Question: at which strain along [1-100] under uniaxial stress does the transverse strain of Ru4Si3Ge (R3) come to 0.7 %, within 0.1 %? I answer it with HSE06 calculations in the unnamed code. I have no settings other than -2.4, -1.2, +1.2 and +2.4 % to work with.

First run, at +2.4 %: −0.6 %. The value so far is too low. Since a crystal that is stretched in one direction usually shrinks across it, I moved to +1.2 %, which gave −0.3 %. A linear estimate gives about −2.8 %. I take −2.4 %, the nearest setting, and get 0.7 %. This result is within the tolerance, so no further runs are needed.